The aim here is to find the biaxial strain in its plane at which SbAsN2 (single layer) has a minimum direct gap of 2.625 eV, within 0.010 eV. The minimum direct gap was calculated with HSE06@PBE in GPAW. The crystal structures used here had been relaxed beforehand with PBE. Only the settings 0, +0.75, +1.5 and +2.25 % are accessible in these calculations.

The first run, at 0 %, gives 2.724 eV.

Because the first run was made at an extreme setting and its value came out too high, the search can move in one direction only. With +1.5 %, the result is 2.654 eV.

Fitting a straight line to the last two points gives an estimate of about +2.12 %. The next run is at the nearest available setting, +2.25 %, and gives 2.598 eV.

The search ends without a setting that satisfies the tolerance. Although the target of 2.625 eV falls between the results at +1.5 % and +2.25 %, both miss it by more than the tolerance. The nearer result is that of +2.25 %, at 2.598 eV, and interpolating linearly gives about +1.89 %.